The question considered here is at which share of O replaced by N the lattice parameter c of SrCu2O3 (Cmmm) reaches 3.5617 Å, to within 0.0010 Å. It is answered by calculations with PET-OMat-S in UPET 0.3.1. Only the settings 0, 5.56, 8.33 and 16.67 % are accessible to calculation.

The search begins at 5.56 %, where the value obtained is 3.5694 Å. Being too high, this value calls for a second run, since the direction of change cannot be inferred from one result. At 16.67 % the value is 3.5866 Å. On a linear estimate from the preceding two runs, the target should be met near 0.6 %. The next run is at 0 %, the nearest setting available, and gives 3.5613 Å. The result is thus close enough to the target, and the search is complete after three runs.